### Gap between filled and empty levels of ZnTe (zinc blende) as a function of share of Zn replaced by Cd

The aim of this series of runs is to find the share of Zn replaced by Cd at which the gap between filled and empty levels of ZnTe (zinc blende) reaches 1.736 eV, within 0.003 eV. Each run is an r2SCAN calculation in the unnamed code. Because runs are possible only at 0, 3.7, 6.25 and 12.5 %, any setting outside this list lies beyond what the data set can address.

The search begins at 12.5 %, where the result is 1.614 eV. The search began at one end of the settings, where the result turned out too low. Only one direction was left open after that, and the following run, at 6.25 %, gave 1.728 eV. Since the last change helped but did not go far enough, the next calculation is placed at 3.7 %, beyond the previous setting. It gives 1.741 eV. No available setting gives a result within the tolerance of the target. The two neighbouring settings 3.7 % and 6.25 % bracket 1.736 eV, and the closer of them, 3.7 %, gives 1.741 eV. A straight line between their results would reach the target at about 4.7 %.